Candidates are calculated one after another until one has an elastic constant C11 of 117 GPa, within 3 GPa. The pool holds 10 crystals that contain zinc. The method is rVV10 in the unnamed code.

The table below lists one value per candidate. That value is the volume per atom, taken from earlier calculations.

```
candidate   structure  volume per atom (Å³)
Zn2Al2Se5       P-3m1                 23.35
ZnCN2            R-3m                 11.01
ZnGa2SiAs4      I-42m                 23.31
ZnPbTe2        P6_3mc                 34.29
ZnAu        CsCl type                 16.57
ZnCoSe2         P-4m2                 21.68
ZnSnO2           P4mm                 17.39
HfZnGe2O5        P3m1                 15.22
ZnPbS2         P6_3mc                 24.83
ZnCl2            R-3m                 21.62
```

Among crystals that contain zinc, a larger volume per atom mostly goes with a lower elastic constant C11. This rule comes from earlier results. It is used to pick the next candidate.

Candidate one is Zn2Al2Se5. The calculated value is 92 GPa. The target is higher. Hence ZnSnO2 is tried, whose volume per atom is smaller at 17.39 Å³. Its value is 92 GPa. The result falls short. Next comes HfZnGe2O5, with a smaller volume per atom of 15.22 Å³. The calculation gives 180 GPa. If the last two results are joined by a straight line, the target corresponds to a volume per atom of roughly 16.77 Å³. Among those not yet calculated, ZnAu (16.57 Å³) is nearest, and the result is 116 GPa. This is the crystal sought. The search stops after four runs.